### Search for a target effective electron mass among crystals of space group P4mm

Among 8 crystals of space group P4mm, one with an effective electron mass of 0.25 mₑ within 0.01 mₑ is sought. Candidates are calculated one after another using PBE in GPAW. The geometries used here come from an earlier relaxation with PBEsol. The band gap of every candidate is known from earlier calculations and is given in the following table.

| candidate | band gap (eV) |
|---|---|
| Sr2TiPbO6 | 0.89 |
| Ca2ZrTiO6 | 3.08 |
| Cs2Ge2Br3Cl3 | 0.54 |
| PbZrO3 | 2.18 |
| Sr2ZrPbO6 | 1.04 |
| ZrSnPb2O6 | 2.35 |
| HfPbO3 | 2.23 |
| WTeO6 | 0.47 |

In earlier work on crystals of space group P4mm, crystals with a larger band gap were mostly found to have a larger effective electron mass. The search uses this tendency to select candidates.

1. The search begins with Ca2ZrTiO6, whose effective electron mass comes out as 0.78 mₑ.
2. This is too high, so a crystal with a smaller band gap is taken next: WTeO6, whose band gap is 0.47 eV. It gives 0.25 mₑ.

This meets the target: WTeO6 gives 0.25 mₑ. The search took two runs.